**Picking out one of the crystals that contain gallium by its formation energy**

Among 10 crystals that contain gallium, we look for one with a formation energy of -0.65 eV/atom, within 0.08 eV/atom. We calculate candidates one by one with PBE+U in VASP.

For each candidate, the table gives the known mean atomic mass.

\begin{tabular}{lrr}
\hline
candidate & structure & mean atomic mass (u) \\
\hline
GaTl2NiF7 & Imma & 60.92 \\
Gd2Al5Ga & Cmcm & 64.89 \\
BaV2Ga2O7 & P1 & 40.89 \\
Gd2Ga8Fe & P4/mmm & 84.38 \\
Gd6Al8Ga8Pd7 & Fm-3m & 84.90 \\
YGa4Fe3O12 & C2 & 36.37 \\
MnGaNiO4 & Imma & 35.34 \\
Mn2GaInO5 & P6\_3/mmc & 41.60 \\
Eu2GaPt9 & Cmmm & 177.45 \\
EuGa2Te4 & Cccm & 114.54 \\
\hline
\end{tabular}

The choice follows a trend seen in earlier results for crystals that contain gallium. Those with a higher mean atomic mass mostly have a higher formation energy.

We begin the search with Mn2GaInO5 and obtain -2.05 eV/atom. That is too low, so we turn to a crystal with a higher mean atomic mass: EuGa2Te4, with 114.54 u. It gives -0.97 eV/atom. The value is too low. Next comes Eu2GaPt9, whose mean atomic mass of 177.45 u is higher, and it gives -0.62 eV/atom. With this crystal the search is complete after three runs, since it is the one we are looking for.